Search among point defects in crystals that contain nitrogen for a given maximum gap near the Fermi level

The question is which of 9 point defects in crystals that contain nitrogen has a maximum gap near the Fermi level of 0.940 eV, within 0.080 eV. The maximum gap near the Fermi level is calculated with PBE in VASP 6.6.1, one candidate after the other.

For each candidate, the distance to the site's neighbours is known from earlier calculations. The table shows these values.

| candidate | crystal structure | defect | mean distance to neighbours (Å) |
|---|---|---|---|
| Al2GaIn2N5 | R3m | S-doped, cell of 30 atoms | 2.408 |
| Ge2SiN4 | I-42d | Al-doped, cell of 28 atoms | 1.877 |
| Ga2InN3 | P3m1 | P-doped, cell of 36 atoms | 2.284 |
| Si3N4 | Fd-3m | 16.7% Ce | 2.077 |
| Si3Ge3N8 | R3 | Hf-doped, cell of 28 atoms | 2.044 |
| Al3InN4 | Pm-3m | Y-doped, cell of 32 atoms | 2.189 |
| ScAl5N6 | R32 | 16.7% C | 2.085 |
| SiGeSnN4 | Pm | Sb-doped, cell of 28 atoms | 2.051 |
| Al2PN | P3m1 | Ge-doped, cell of 36 atoms | 2.452 |

For point defects in crystals that contain nitrogen, earlier results link the two properties. Those with a larger distance to the site's neighbours mostly have a smaller maximum gap near the Fermi level. The next candidate is chosen on this basis.

The search begins with Y-doped Al3InN4, which gives 1.775 eV. Above the target, so we move to a larger distance to the site's neighbours. Ge-doped Al2PN has 2.452 Å and gives 0.272 eV. Linear estimate: a distance to the site's neighbours of about 2.335 Å. Nearest remaining candidate: P-doped Ga2InN3 (2.284 Å). Result: 0.321 eV. The search ends without a match. Based on the results so far and the search rule, the wanted crystal should have a distance to the site's neighbours between 2.189 Å and 2.284 Å. No untried candidate has a distance to the site's neighbours in that range. The closest result was for P-doped Ga2InN3, with 0.321 eV.